For Sr2Ca2Bi2O (Imm2), the aim is a mean nearest-neighbour distance of 2.7119 Å, within 0.0020 Å, and the thickness of a film with (100) faces needed for it is sought through calculations with r2SCAN in the unnamed plane-wave code. Runs could be performed at 4.8, 7.2, 9.6 and 12 Å and at no other settings.

The first run, at 4.8 Å, gives 2.6953 Å. With the first run placed at the extreme end of the range and its result too low, the search could only move in one direction. 9.6 Å was therefore tried next, giving 2.7175 Å.

Since the results at 4.8 Å and 9.6 Å bracket the target, 7.2 Å, which lies between them, comes next and gives 2.7108 Å. The result falls within the tolerance, which concluded the search.